At what biaxial strain in the (010) plane does the effective electron mass of ZrMo2O8 (C2/c) come to 1.608 mₑ, within 0.020 mₑ? Calculations with PBE in VASP answer this. Results are available solely for -3, -1.5, 0, +1.5 and +3 %.

Run one, at +1.5 %, gives 1.564 mₑ. To learn which way raises the value, which is too low, a second run at 0 % follows, with 1.642 mₑ. Between the neighbouring settings 0 % and +1.5 %, the result passes 1.608 mₑ, but neither setting comes within the tolerance. 0 % comes closest, with 1.642 mₑ. A linear estimate puts the target at about +0.7 %.